Searching among crystals of space group I4/mmm for a chosen density

We now ask which of 10 crystals of space group I4/mmm has a density of 9.880 g/cm³, within 0.300 g/cm³. The density is calculated with r2SCAN in VASP, one candidate at a time.

Each candidate comes with a known mean atomic mass, listed here.

```
candidate   mean atomic mass (u)
Pt2W                      191.33
SrCu2As2                   72.91
InAu4Sn2Sb                157.73
CaIr2As2                  114.87
NbPd3                     103.04
Sm2TeO2                    92.06
Cs2SnI4Cl2                107.00
Ti2VN3                     31.45
Li3ScCl4F2                 24.56
Zr2Hf2NbN5                 70.24
```

Among crystals of space group I4/mmm, a higher mean atomic mass has mostly gone together with a higher density in earlier results. This helps us decide which candidate to try next. We start the search with SrCu2As2 and obtain 6.369 g/cm³. That lies below the target, so we look for a higher mean atomic mass. The choice is Cs2SnI4Cl2, whose mean atomic mass is 107.00 u, and the result is 4.219 g/cm³. For Cs2SnI4Cl2, the value went the wrong way, contrary to the rule of thumb. The mean atomic mass evidently does not decide everything, and the search goes on. We are below the target, and a crystal with a higher mean atomic mass comes next: InAu4Sn2Sb, at 157.73 u. Its result is 11.372 g/cm³. Since the value is too high, the next candidate should have a lower mean atomic mass. We take CaIr2As2, with 114.87 u, which gives 9.973 g/cm³. This crystal is the one we were looking for, so the search ends here.